A search through crystals of space group Imm2 for a given density of states near the Fermi level

The task is to find a crystal among 12 crystals of space group Imm2 whose density of states near the Fermi level is 0.361 states/eV per atom. A deviation of 0.020 states/eV per atom is allowed. We calculate one candidate after another with PBE+D3(BJ) in VASP 6.6.1.

We already have the mean atomic mass of each candidate. The table shows these values.

```
candidate	mean atomic mass (u)
AlB3Sb4	68.31
B4SbN3	25.88
P2CO5	19.24
InAgBi	143.89
B3SbN4	26.28
VTeBrCl	73.47
VSeBrCl	61.32
VBrClO	45.57
ScB3N4	16.68
TiAlPd4I2	94.29
VSBrCl	49.59
B4AsN3	20.02
```

The choice is guided by earlier results for crystals of space group Imm2. In those, the mean atomic mass and the density of states near the Fermi level mostly increase together. A higher mean atomic mass therefore points to a higher density of states near the Fermi level. We start with VTeBrCl. The result is 0.542 states/eV per atom. This is too high. So we pick a crystal with a lower mean atomic mass: VBrClO, with 45.57 u. It gives 0.348 states/eV per atom. The result is close enough to the target. This crystal is the answer.